The volume per atom of Ta5NbC6 (Pmmm) should come to 11.03 Å³, within 0.05 Å³. I search over the biaxial strain in the (001) plane, with PBE in VASP 6.6.1. The available settings are -3, -1.5, 0, +1.5 and +3 %, and nothing in between.

At 0 % the result is 11.23 Å³. So far the result is too high. I know that stretching a crystal usually gives it more volume. That points to −1.5 %, and there I got 11.00 Å³. This is close enough to 11.03 Å³. The search ends after two runs. Between the runs, the exact target of 11.03 Å³ would lie at about −1.30 %.